# Finding the pressure at which SnO2 (P3_221) reaches a wanted volume per atom

This search targets a volume per atom of 11.37 Å³ (within 0.30 Å³) for SnO2 (P3_221), varying the pressure. All runs use PBE in the unnamed code. Runs can be performed at 0, 4, 8 and 16 GPa, but not at any intermediate setting.

We start at 0 GPa, which gives 18.46 Å³. The result so far is too high. Since pressure lowers the volume per atom, we move to 8 GPa, which gives 13.33 Å³.

Not far enough yet. Continuing to 16 GPa gives 11.49 Å³. This is within the tolerance, so the search ends here after three runs.